The question addressed is at which biaxial strain in the (001) plane the in-plane stress of Pb4Te2SeS (Pmm2) reaches -0.64 GPa, within 0.10 GPa. This is answered by PET-MAD-S 1.6 calculations in UPET. The choice of setting is confined to -1.6, -0.8, +0.8 and +1.6 %, as runs cannot be performed anywhere else.

A first run was made at -1.6 %, giving -1.27 GPa. The value obtained so far is too low. Since more stretching needs more tensile stress, the next run is made with -0.8 %, which gives -0.62 GPa.

The value is accepted, since it falls within the tolerance of the target. The search ends after two runs. Interpolation between the runs places the exact value of -0.64 GPa at about -0.825 %.